# Finding the biaxial strain in the (010) plane that sets the volume per atom of LuScTaNbO8 (P2)

We look for the biaxial strain in the (010) plane at which LuScTaNbO8 (P2) has a volume per atom of 12.299 Å³, within 0.030 Å³. The runs use SevenNet-l3i5+D3(BJ) in SevenNet 0.13.0. The available settings are 0, +1.5, +3 and +4.5 %. No other settings can be run.

First run: 0 %, giving 12.120 Å³.

Because stretching a crystal usually gives it more volume, a result that is too low calls for a move toward +1.5 %. That run gives 12.303 Å³.

At +1.5 %, the value is 12.303 Å³, close enough to 12.299 Å³. Total: two runs.